**Which thickness of a film with (11-20) faces brings NbW2CN2 (P-6m2) to the wanted surface energy?**

At which thickness of a film with (11-20) faces does the surface energy of NbW2CN2 (P-6m2) come to 3.456 J/m², within 0.006 J/m²? We run LDA calculations in VASP to find out. We restrict the search to 4.3, 5.8, 7.2 and 8.7 Å, since the setup allows runs at these settings only.

The first result is 3.440 J/m², at 7.2 Å. Since the value is too low and one point gives no direction, we make a second run at 8.7 Å. It yields 3.396 J/m². That step moves away from the target. We therefore try 5.8 Å, on the other side, and get 3.454 J/m². The search ends here: 5.8 Å gives 3.454 J/m², which meets the target.